# Sb2TeSeS (R3m): minimum direct gap against biaxial strain in the (0001) plane

We look for the biaxial strain in the (0001) plane that brings the minimum direct gap of Sb2TeSeS (R3m) to 0.52 eV. A deviation of 0.01 eV is allowed. The method is LDA, in FLEUR. Before these calculations, the structures were relaxed with PBE+D3(BJ). Runs are possible only at -0.75, 0, +0.75 and +1.5 %.

First run: 0 %. Result: 0.57 eV.

Too high, and one run gives no direction. A second run follows at +0.75 %. It gives 0.52 eV.

This is within the tolerance of the target value. We stop here after two runs.